Search over biaxial strain in the (0001) plane for a target density of ScAl2N3 (P3m1)

The task was to determine at which biaxial strain in the (0001) plane ScAl2N3 (P3m1) has a density of 3.31 g/cm³ to within 0.01 g/cm³. I answered it with PBEsol runs in VASP. Only the settings -1, 0, +1 and +2 % are open to me for calculations.

Starting point: 0 %, result 3.33 g/cm³. The last value was too high. Because stretching a crystal usually lowers its density, I chose +1 % for the next run, and it gave 3.28 g/cm³. I found no setting that gives 3.31 g/cm³ within the tolerance. The settings 0 % and +1 % are adjacent, and their results lie on either side of the target without reaching it. Of the two, 0 % comes closest with 3.33 g/cm³. Interpolating linearly, the target would be reached at about +0.4 %.